This section finds the share of Na replaced by Li that gives NaH (rock salt) a volume per atom of 11.8 Å³. The tolerance is 0.3 Å³. PET-MAD-S 1.6+D3(BJ) calculations in UPET 0.3.1 are used. The available settings are 0, 25, 50, 75 and 100 %. No other settings can be run.

A first calculation at 50 % yields 10.6 Å³. The value is below the target. To find the direction, we run at 100 % and get 7.6 Å³. A straight line through the last two runs reaches the target at about 30 %. The nearest available setting is 25 %. It gives 11.9 Å³. The result meets the target of 11.8 Å³ within the tolerance. The search ends after three runs.